Which of 14 crystals that contain germanium reaches a mean nearest-neighbour distance of 2.29 Å, within 0.03 Å? We answer this with PBEsol in VASP 6.6.1, calculating one candidate at a time.

Below, we list the mean atomic mass that is already known for each candidate.

| candidate | structure | mean atomic mass (u) |
|---|---|---|
| ScNbSiGeTe8 | Cm | 105 |
| ZnGeAsP | R3m | 61 |
| Ge5SnN8 | R-3m | 42 |
| Si3GeO8 | C2 | 24 |
| ZrPt7Si5Ge3 | Pm | 113 |
| Zr2NbGeO8 | P-4m2 | 40 |
| Ni3WSi3Ge | Pm | 65 |
| Si5Ge7 | C2 | 54 |
| SiGe4 | C2/m | 64 |
| Ti3Co3SiGe2 | P-6 | 55 |
| GeSn2Pb | Pmm2 | 129 |
| Ti2TaGe3 | P2/c | 82 |
| ScGe2BiTe4Se | Cm | 110 |
| Ge2SnS3 | Immm | 60 |

Earlier results for crystals that contain germanium show that those with a higher mean atomic mass mostly have a larger mean nearest-neighbour distance. This guides the choice among the candidates.

For GeSn2Pb, the first candidate, the calculation yields 2.74 Å. That is too high, so the next candidate has a lower mean atomic mass: Ti2TaGe3, at 82 u. It gives 2.64 Å. The result exceeds the target. We pick Si5Ge7, with a lower mean atomic mass of 54 u, and obtain 2.39 Å. A straight line through the last two results puts the target at a mean atomic mass of about 43 u. Among the remaining candidates, Ge5SnN8 comes nearest (42 u), and it gives 1.94 Å. The search ends without a match. The results so far and the rule that guides the search indicate that the wanted crystal should have a mean atomic mass between 42 u and 54 u, but no untried candidate falls in that range. The closest result is that of Si5Ge7, at 2.39 Å.